To find a minimum optical phonon frequency of 107.5 cm⁻¹ within 3.0 cm⁻¹ among 10 crystals of space group I-4, we calculated the candidates one at a time with PET-OMat-S in UPET.

Earlier calculations have already provided the bulk modulus for all candidates. They are:

| candidate | bulk modulus (GPa) |
|---|---|
| AlGaIn2Sb4 | 40.5 |
| MgAg2SiTe4 | 38.6 |
| Zr5SiN8 | 110.8 |
| Zn2SiSnP4 | 72.6 |
| Ge5SnN8 | 163.8 |
| GaCuHg2S4 | 60.3 |
| MgCu2SnTe4 | 41.9 |
| Cu2SiSnP4 | 79.9 |
| GaCuHg2Te4 | 39.7 |
| GaCuHg2Se4 | 50.1 |

The choice is guided by earlier results for crystals of space group I-4, where the minimum optical phonon frequency is mostly higher when the bulk modulus is higher.

First up is MgCu2SnTe4. Its minimum optical phonon frequency comes out at 48.2 cm⁻¹. Too low. We move to a higher bulk modulus and try Cu2SiSnP4 (79.9 GPa), which gives 91.5 cm⁻¹. Since that is too low, we pick Zr5SiN8, whose bulk modulus is higher at 110.8 GPa. Its result is 79.2 cm⁻¹. Against the rule of thumb, Zr5SiN8 moved the result away from the target. The bulk modulus clearly isn't the whole story, so the search goes on. Since that is too low, we pick Ge5SnN8, whose bulk modulus is higher at 163.8 GPa. Its result is 106.5 cm⁻¹. So this is the crystal we were looking for.